# Finding the biaxial strain in the (001) plane that gives TiFe2Sn (Heusler) a chosen maximum zone-centre phonon frequency without LO shift

Using GPAW 26.7.0 with PBEsol, we search for the biaxial strain in the (001) plane at which TiFe2Sn (Heusler) reaches a maximum zone-centre phonon frequency without LO shift of 279.7 cm⁻¹, within 1.0 cm⁻¹. Calculations are available only at the following settings: -2.4, -1.6, -0.8 and 0 %.

At 0 %, the first calculation gives 272.6 cm⁻¹. Since the first run already sat at one end of the range of settings and its value was too low, the remaining candidates all lie on one side of it. Of these, -1.6 % comes next, and it gives 287.1 cm⁻¹.

If we draw a straight line through the last two results, it meets the target near -0.78 %. We run at -0.8 %, the closest setting available, and obtain 280.1 cm⁻¹. That is close enough to 279.7 cm⁻¹, and the search stops after three runs.